## Finding the biaxial strain in the (001) plane that gives GaAs (zinc blende) a chosen density

At which biaxial strain in the (001) plane does the density of GaAs (zinc blende) come to 5.20 g/cm³, within 0.01 g/cm³? Calculations with r2SCAN in VASP answer this. Runs are available only at the following settings: -1.5, 0, +1.5 and +3 %.

The first run, at 0 %, gives 5.28 g/cm³. Going to +3 % is the natural next step, because the value is too high and stretching a crystal usually lowers its density. The run at +3 % gives 5.11 g/cm³. From a straight line through the two latest results, the target should be reached at roughly +1.4 %. At +1.5 %, the nearest setting available, the result is 5.20 g/cm³. The result lies within the tolerance, and the search is finished.

For reference, here are all the runs described above, in the order they were carried out.

```
strain (%)	density (g/cm³)
0	5.28
3	5.11
1.5	5.20
```